# Biaxial strain in the (0001) plane as a handle on the volume per atom of Mg3Sb2 (P-3m1)

We look for the biaxial strain in the (0001) plane that gives Mg3Sb2 (P-3m1) a volume per atom of 26.19 Å³, within 0.04 Å³, using r2SCAN calculations in the unnamed plane-wave code. You may choose from -2.25, -1.5, -0.75 and 0 %, and no other settings are possible.

A first calculation at -0.75 % yields 25.88 Å³.

So far the result is too low, and it is known that stretching a crystal usually gives it more volume. The search therefore continues with 0 % and obtains 26.18 Å³. That is close enough to 26.19 Å³ to lie within the tolerance, so the search stops after two runs.